Calculations with Quantum ESPRESSO 7.5 at the PBEsol level were used to find the pressure for which the lattice parameter b of InTl2I3 (Cmmm) lies within 0.040 Å of 16.889 Å. Only a fixed set of settings could be run, namely 0, 1.5, 3 and 4.5 GPa.

A first run at 0 GPa resulted in 17.484 Å.
The last result was too high, and because pressure usually shortens the lattice parameters, the following run used 3 GPa. It returned 16.917 Å.
With this value inside the tolerance, I ended the search, having made two runs.